### Which biaxial strain in the (010) plane gives Cs2Pb2I3Br3 (Cmmm) the minimum direct gap I want

This page records a search for the biaxial strain in the (010) plane that brings the minimum direct gap of Cs2Pb2I3Br3 (Cmmm) to 2.389 eV (tolerance 0.010 eV), using PBE0@PBE in GPAW 26.7.0. Structure relaxation was done earlier with PBEsol, and I kept those structures here. Runs are possible at -0.75, 0, +0.75 and +1.5 % and at no other settings.

I started at 0 %, which gives 2.481 eV.

Since the result is too high and I could not yet tell which way to move, I tried +0.75 %: 2.569 eV.

By a straight line through the two latest results the target lies at about -0.78 %. At -0.75 %, the closest available, I get 2.386 eV.

That is within the tolerance, so the search ends here.

For reference, I have collected all of these runs below in the order I ran them.

| strain (%) | minimum direct gap (eV) |
|---|---|
| 0 | 2.481 |
| 0.75 | 2.569 |
| -0.75 | 2.386 |